## Dependence of the density of CuRh (WC type) on share of Cu replaced by Pd

For CuRh (WC type), the share of Cu replaced by Pd is sought at which the density comes to 11.093 g/cm³, with a tolerance of 0.100 g/cm³. The runs are PBE calculations performed in GPAW. The available runs are restricted to 0, 33.3, 66.7 and 100 %, and no intermediate settings can be computed.

The search begins at 0 %, where the value is 10.310 g/cm³. The search began at an extreme of the available settings. The value obtained there was too low, which leaves only settings on one side. Of these, 33.3 % is taken next and gives 10.796 g/cm³. A linear estimate from the last two runs gives about 54 %. Since 66.7 % is the nearest available setting, it is used next, yielding 11.272 g/cm³. The search ends without a suitable setting. Although 11.093 g/cm³ lies between the results for the adjacent settings 33.3 % and 66.7 %, both fall outside the tolerance. The nearer result is that for 66.7 %, 11.272 g/cm³, and a straight line between the two reaches the target at about 54 %.